Among 11 crystals of space group C2/m, the aim is one with a minimum direct gap of 1.4 eV, within 0.1 eV. Candidates are calculated one after another with LDA in GPAW. These values rest on structures relaxed with PBE. The candidates and their known mean atomic masses are as follows.

| candidate | mean atomic mass (u) |
|---|---|
| ScBiN2 | 70.5 |
| Cs2LaLuS4 | 88.5 |
| Al2O3 | 20.4 |
| Sc5Ga2N7 | 33.0 |
| Pb5Se3S2 | 133.7 |
| HfZnTl2S4 | 97.6 |
| K2LaLuS4 | 65.0 |
| Na2LaLuS4 | 61.0 |
| GaBiO3 | 65.3 |
| Pb5Te4Se | 162.5 |
| AlInO3 | 38.0 |

Earlier results for crystals of space group C2/m point to a rule that holds for most of them: a higher mean atomic mass goes with a smaller minimum direct gap. The candidates were picked on that basis. For K2LaLuS4, the first candidate, the result is 2.3 eV. The value is too high, so a higher mean atomic mass is needed. HfZnTl2S4, at 97.6 u, gives 1.2 eV. The linear estimate from the last two results is a mean atomic mass of about 91.7 u. The closest remaining candidate is Cs2LaLuS4, at 88.5 u, giving 2.1 eV. After three runs, I have stopped the search with nothing found. The results and the search rule put the mean atomic mass of the wanted crystal between 88.5 u and 97.6 u, with 1.4 eV as the aim, but no candidate left untried lies in that interval. The closest was HfZnTl2S4, with 1.2 eV.